Searching among crystals that contain titanium for a set value of shear modulus

The goal is to find, among 12 crystals that contain titanium, a crystal with a shear modulus of 165.2 GPa. A deviation of 5.0 GPa is accepted. The shear modulus of each candidate is computed separately with PET-OMat-S in UPET.

Earlier calculations provide one volume per atom per candidate. The table lists these values.

<table>
<tr><th>candidate</th><th>volume per atom (Å³)</th></tr>
<tr><td>TiCo2Hg (Heusler)</td><td>14.00</td></tr>
<tr><td>TiGaSb (Fdd2)</td><td>18.83</td></tr>
<tr><td>TiTa2Co9 (P4/mmm)</td><td>11.82</td></tr>
<tr><td>TiNbN2 (P-6m2)</td><td>10.49</td></tr>
<tr><td>ZrTiC2 (P-3m1)</td><td>11.65</td></tr>
<tr><td>TiTaPb2O6 (P4/mmm)</td><td>13.20</td></tr>
<tr><td>Ti2CrB2 (P4/mbm)</td><td>10.72</td></tr>
<tr><td>Ti3NiSi8 (Pm-3m)</td><td>16.44</td></tr>
<tr><td>TiZnNiCu (P4mm)</td><td>13.35</td></tr>
<tr><td>ZrHfTi2Cr8 (P3m1)</td><td>14.19</td></tr>
<tr><td>TiInO3 (R3c)</td><td>11.97</td></tr>
<tr><td>TiCoCu2Se4 (I-42m)</td><td>22.00</td></tr>
</table>

The choice of candidates follows a trend seen in earlier results for crystals that contain titanium. In these, a larger volume per atom usually comes with a lower shear modulus.

The search begins with Ti3NiSi8, which gives a shear modulus of 29.1 GPa.

The target is higher than this result. A candidate with a smaller volume per atom is therefore chosen. TiNbN2, at 10.49 Å³, gives 186.6 GPa.

The target is estimated at a volume per atom of about 11.30 Å³ by a straight line through the last two points, and ZrTiC2, with 11.65 Å³, is the closest remaining choice. It gives 163.1 GPa.

The tolerance is met by this crystal. The search took three runs in total.